## Electron affinity across sheets that contain tellurium: searching for a target value

Out of 9 sheets that contain tellurium, the goal is one with an electron affinity of 3.138 eV, within 0.040 eV. Candidates are calculated one after another with HSE06 in VASP. Before these calculations, the structures had been relaxed with a different method, r2SCAN+rVV10. The band gap of every candidate is available from previous calculations, listed below.

| candidate | form | band gap (eV) |
|---|---|---|
| Bi4Sb2Te8S | 2 layers | 0.9 |
| Ge2TeSe | single layer | 1.3 |
| GeBi2Te4 | single layer | 1.4 |
| PbSb2Te4 | single layer | 1.1 |
| Ge4TeSe3 | single layer | 1.6 |
| PbBi2Te4 | 2 layers | 1.1 |
| WTe2 | 2 layers | 1.4 |
| SnSb2Te4 | 2 layers | 0.6 |
| SnBiSbTe4 | 2 layers | 0.7 |

Looking at earlier results for sheets that contain tellurium, the ones with a larger band gap mostly show a smaller electron affinity, so the band gap serves as a guide in the choice.

I started with Ge2TeSe, which gives 3.205 eV. To bring the value down, the next candidate needs a larger band gap. That is GeBi2Te4, with 1.4 eV, which gives 4.094 eV. So GeBi2Te4 didn't follow the trend. Its result is further off, and the band gap is evidently not all that counts. We are above the target, so I chose Ge4TeSe3, which has a larger band gap (1.6 eV). The calculation gives 3.143 eV. So this crystal is the one, found after three runs.